Take Si5Ge (C2/m). We change its strain along [010] under uniaxial stress until the mean nearest-neighbour distance is 2.352 Å, within 0.001 Å. The calculations are Tersoff, done in LAMMPS. The catch is that runs exist for -4.5, -3, -1.5 and 0 % and for nothing in between.

We start at 0 %. The result is 2.359 Å. The value came out too high. What we know is that stretching a crystal usually moves its atoms apart. So −1.5 % is the sensible next step. It gives 2.353 Å. This meets the target 2.352 Å within the tolerance. No more runs are needed.